This section determines the pressure at which the lattice parameter a of InAuPd2 (Heusler) equals 6.374 Å to within 0.007 Å, using PET-MAD-S 1.6 calculations in UPET 0.3.1. Only the settings 0, 2.5, 5 and 10 GPa are accessible to the calculations.

Starting at 0 GPa, the calculation returns 6.446 Å. The current value is too high. It is known that pressure usually shortens the lattice parameters. The search therefore moves to 2.5 GPa, which yields 6.409 Å. Linear estimation from the last two results places the target near 4.9 GPa. The closest setting available is 5 GPa, where the value is 6.374 Å. The result is within the tolerance, so the search is complete after three runs.